### PtWS4 (P-6m2): finding the biaxial strain in the (0001) plane that gives the wanted mean nearest-neighbour distance

I wanted the biaxial strain in the (0001) plane at which PtWS4 (P-6m2) has a mean nearest-neighbour distance of 2.4273 Å, to within 0.0006 Å. To find it, I ran PBE+D3(BJ) in GPAW. I have -2, -1, 0, +1 and +2 % to choose from when setting up runs, and nothing in between.

Starting at 0 %, I get 2.4234 Å. The result so far is too low. Since stretching a crystal usually moves its atoms apart, I moved to +2 %, which gives 2.4319 Å. The linear estimate from the last two points is about +0.9 %. I ran the closest available setting, +1 %, and got 2.4272 Å. This lies within the tolerance, which ends the search after three runs.